Goal: the thickness of a film with (100) faces at which the electron affinity of MgCdF4 (Cmmm) reaches 5.162 eV, within 0.060 eV. Calculations with PBEsol in GPAW 26.7.0 answer this. Runs are possible only at 3.5, 7, 10.4 and 13.9 Å.

We start at 7 Å and obtain 4.679 eV.

This falls short of the target. To learn the direction, we run at 10.4 Å and get 4.916 eV.

The step helped but fell short, so we go further, to 13.9 Å, which gives 5.175 eV.

That lies within tolerance of the target of 5.162 eV. The search ends after three runs.